The task is to find out at which thickness of a film with (11-20) faces the surface energy of AlP (wurtzite) equals 0.807 J/m², within 0.007 J/m², using calculations with r2SCAN in VASP 6.6.1. For this question, the runs are limited to 3.9, 7.7, 11.6 and 15.4 Å. Other settings cannot be computed here.

Our first run is at 11.6 Å. It gives 0.949 J/m². We are above the target, and one run is not enough to know the direction. So the next run is at 3.9 Å, and it gives 0.803 J/m². Good, that lies within the tolerance of the target value. The search ends here.